Using r2SCAN in the unnamed plane-wave code, we look for the biaxial strain in the (001) plane at which GaAs (zinc blende) has a density of 5.11 g/cm³, give or take 0.01 g/cm³. Only the settings -1.5, 0, +1.5 and +3 % can be used for runs.

The search begins with a run at 0 %, which gives 5.28 g/cm³.

So far the result is too high, and stretching a crystal usually lowers its density. The search therefore moves to +1.5 %, on the side that corrects this, and obtains 5.19 g/cm³.

A linear estimate based on the last two runs points to about +2.8 %. At +3 %, the closest setting available, we obtain 5.11 g/cm³.

With that, the target is reached within the tolerance and the workflow stops.